**Screening of crystals that contain arsenic for a chosen transverse speed of sound**

I searched 11 crystals that contain arsenic for a transverse speed of sound of 2.28 km/s within 0.06 km/s. The transverse speed of sound of each candidate was computed individually with PBEsol in VASP 6.6.1.

For each candidate, the volume per atom was already available from earlier calculations. These values are as follows.

| candidate | structure | volume per atom (Å³) |
|---|---|---|
| Mg2HgAs2 | P3m1 | 21.470 |
| Al3GaSb3As | Amm2 | 27.612 |
| Ga4In2Sb3As3 | P3m1 | 27.481 |
| In2BiAs | P-4m2 | 32.834 |
| Al2InAs2P | I-4m2 | 23.636 |
| MgGeAs2 | I-42d | 24.644 |
| Na4HgAs2 | R-3m | 27.914 |
| AlGa2InAs4 | P-4m2 | 24.057 |
| Ca3AsF3 | Pm-3m | 21.565 |
| Ga2In3As3P2 | R3m | 24.866 |
| Ga3AsP2 | P3m1 | 20.913 |

The choice was guided by earlier results for crystals that contain arsenic, in which a larger volume per atom mostly came with a lower transverse speed of sound.

1. I began with In2BiAs, which gave 1.64 km/s.
2. As the result was below the target, the next candidate needed a smaller volume per atom. Na4HgAs2, with 27.914 Å³, gave 1.70 km/s.
3. To bring the value up, I chose MgGeAs2, whose volume per atom is smaller at 24.644 Å³. Its result was 2.45 km/s.
4. I estimated the required volume per atom at about 25.385 Å³ with a straight line through the last two points. Ga2In3As3P2, at 24.866 Å³, was the closest match left and gave 2.56 km/s.
5. Ga2In3As3P2 did not follow the expected trend, and its result lies further from the target. Factors other than the volume per atom evidently play a part. To bring the value down, I chose Ga4In2Sb3As3, whose volume per atom is larger at 27.481 Å³. Its result was 2.31 km/s.

That places the crystal within the tolerance, and the search among the candidates ended there.